## A target volume per atom among crystals of four elements

For a set of 12 crystals of four elements, the task is to find one with a volume per atom of 26.893 Å³, within 0.800 Å³. Candidates are calculated one by one with HSE06 in the unnamed plane-wave code. The candidates and their known mean atomic masses are listed in the table.

| candidate | mean atomic mass (u) |
|---|---|
| MgCd4Te4Se (R3m) | 106.3 |
| AlGaCu2O4 (R-3m) | 36.0 |
| TiGeN2O (Cc) | 32.9 |
| MgCdPb2As4 (I-4) | 106.4 |
| SrCaGe2O6 (P4/mmm) | 36.9 |
| Al2W2S5O3 (Imm2) | 52.5 |
| Zr2Ta2CN (P3m1) | 95.1 |
| Al4HgAs4Se (R3m) | 68.7 |
| Mg2HfGeSe6 (R3) | 77.4 |
| TiTaCN (R3m) | 63.7 |
| Mg2TiGeSe6 (R3) | 64.3 |
| CdSnAsP (R3m) | 84.3 |

The choice was guided by earlier results for crystals of four elements, among which those with a higher mean atomic mass mostly also have a larger volume per atom. We start with Mg2HfGeSe6, which gives a volume per atom of 23.392 Å³. Since the value is too low, the next candidate is CdSnAsP, with a higher mean atomic mass of 84.3 u. Its result is 27.199 Å³. This crystal meets the target within the tolerance, which ended the search after two runs.